Selection of a crystal with a given band gap from crystals that contain tantalum

The task is to find, among 12 crystals that contain tantalum, one whose band gap equals 2.246 eV within 0.100 eV. Each candidate is calculated in turn with Quantum ESPRESSO at the rSCAN level. The calculations were performed on structures previously relaxed at the PBEsol level. The candidates are listed below together with their known mean atomic mass.

| candidate | structure | mean atomic mass (u) |
|---|---|---|
| KTaO3 | cubic perovskite | 54 |
| TaVO5 | I4mm | 45 |
| Ta2NbCr3C6 | Pmmm | 57 |
| LiTaO3 | R-3c | 47 |
| TaP | WC type | 106 |
| ZrTa7Si8 | Pmmm | 99 |
| KLiTa2O6 | R32 | 50 |
| LaScTaNbO8 | I-4 | 49 |
| TaNbCo6 | P4/mmm | 78 |
| Cs3TaNb2O9 | P4mm | 61 |
| Li3TaNb2O9 | Cm | 35 |
| TiTa | Cmmm | 114 |

Earlier results for crystals that contain tantalum show that a higher mean atomic mass mostly goes with a smaller band gap. This is used to guide the choice of candidates. A first calculation is made for KLiTa2O6, giving 2.671 eV. Since the result is too high, a higher mean atomic mass is required. The candidate Ta2NbCr3C6 (57 u) gives 0.000 eV. Too low a value calls for a lower mean atomic mass, and KTaO3, with 54 u, is calculated next, yielding 2.271 eV. This is the crystal that was sought, and the search ends after three runs.